**Finding the pressure at which CaSi (Cmcm) reaches the wanted volume per atom**

We want to know at which pressure the volume per atom of CaSi (Cmcm) comes to 23.83 Å³, give or take 0.10 Å³. The calculations were done with PET-MAD-S 1.6 in UPET. I should say that runs are possible at 0, 2, 4, 6 and 8 GPa and at nothing in between.

At 8 GPa, the first calculation gave 21.09 Å³. Up to now the value is too low. It is known that pressure lowers the volume per atom. Following that, the search moves on to 6 GPa, where the result is 21.63 Å³. The linear estimate from the two latest runs is about -2.1 GPa. At 0 GPa, the nearest setting available, the result was 23.78 Å³. This result is close enough to 23.83 Å³, so no further runs are needed. The search took three runs in total.